Search over strain along [100] under uniaxial stress for a target mean nearest-neighbour distance in SiGe7 (P-4m2)

For SiGe7 (P-4m2), runs with r2SCAN in VASP 6.6.1 search for the strain along [100] under uniaxial stress that brings the mean nearest-neighbour distance to 2.438 Å, within 0.001 Å. At settings other than -1, 0, +1 and +2 %, no runs can be done.

With 0 % as the starting point, the value is 2.436 Å. The value so far is too low. Since stretching a crystal usually moves its atoms apart, the next run moves to +1 %, which gives 2.438 Å. This falls within the tolerance, so the search for 2.438 Å ends with two runs.